Selecting from crystals of space group Cmmm a crystal of given formation energy

To identify, among 10 crystals of space group Cmmm, a crystal with a formation energy of -2.402 eV/atom to within 0.100 eV/atom, PBEsol calculations in VASP are carried out for one candidate after another.

Previous calculations provide the mean nearest-neighbour distance for all of the candidates. These values are given below.

```
candidate  mean nearest-neighbour distance (Å)
EuCd2Ag3                                 2.888
MgTa2O6                                  1.950
AgRu                                     2.664
ScSbO4                                   2.003
Fe3Co4Pt                                 2.421
HfSiGe2O8                                1.864
Ba2FeSnO6                                2.116
Ni3PdSi8                                 2.349
Hg4TeSe3                                 2.856
ZrHf2GeO8                                1.984
```

The choice is guided by earlier results for crystals of space group Cmmm, in which the formation energy is mostly higher where the mean nearest-neighbour distance is larger.

For Hg4TeSe3, the first crystal calculated, the formation energy is -0.085 eV/atom.

This is too high, so a crystal with a smaller mean nearest-neighbour distance is taken next: Ba2FeSnO6, whose mean nearest-neighbour distance is 2.116 Å. It gives -2.133 eV/atom.

A straight line through the last two results puts the target at a mean nearest-neighbour distance of about 2.019 Å. Of the remaining candidates, ScSbO4 comes nearest (2.003 Å), and it gives -2.445 eV/atom.

The result agrees with the target of -2.402 eV/atom to within the tolerance, so this crystal is the one required.